The aim is a mean nearest-neighbour distance of 2.2074 Å for ZnS (wurtzite), within 0.0060 Å, and the setting to vary is the pressure. Each run is a PBEsol calculation in GPAW. My calculations are limited to the following settings: 0, 4, 8 and 16 GPa.

The first run, at 0 GPa, gives 2.3184 Å. Since the value is too high and pressure usually brings the atoms closer together, I shift to 8 GPa. The result there is 2.2553 Å.

If the value changed linearly, the target would be reached at about 14.1 GPa. The closest available setting is 16 GPa. It gives 2.2072 Å. This is close enough to the target of 2.2074 Å, and the search ends after three runs.

Here I summarise all of the runs above, keeping the order in which I made them.

| pressure (GPa) | mean nearest-neighbour distance (Å) |
|---|---|
| 0 | 2.3184 |
| 8 | 2.2553 |
| 16 | 2.2072 |